Exercise: the thickness of a film with (110) faces that gives InAs (zinc blende) a chosen band gap

Exercise: at which thickness of a film with (110) faces does the band gap of InAs (zinc blende) reach 1.421 eV, within 0.070 eV? Calculations with PBE0 in the unnamed plane-wave code answer this. Structures: relaxed with PBE before the calculations reported here. Runs are possible only at 4.4, 8.8, 13.1 and 17.5 Å.

A first run at 4.4 Å yields 2.800 eV. Too high already at the end setting: this leaves only the settings on one side. Trying 13.1 Å next gives 1.616 eV.

Not far enough yet. The next run, further along at 17.5 Å, gives 1.417 eV. This matches 1.421 eV within the tolerance, which ends the search.

For reference, all runs of this exercise are tabulated below in the order performed.

| thickness (Å) | band gap (eV) |
|---|---|
| 4.4 | 2.800 |
| 13.1 | 1.616 |
| 17.5 | 1.417 |